Goal: a strain normal to the plane of -2.17 % ± 0.30 % for GaAs (zinc blende), by varying the biaxial strain in the (001) plane. Calculations: MACE-MPA-0, MACE 0.3.16. The calculations can be run at -3, -1.5, +1.5 and +3 % and at no other setting.

Start at -1.5 %, which gives 1.79 %. Value too high. Since a crystal that is stretched in a plane usually gets thinner across it, next: +1.5 %, giving -1.55 %.

The trend is right but too small, so +3 % follows and gives -3.08 %. Result: no setting found. -2.17 % falls between the values for +1.5 % and +3 %. Closest: +1.5 % (-1.55 %). Straight-line estimate: about +2.1 %.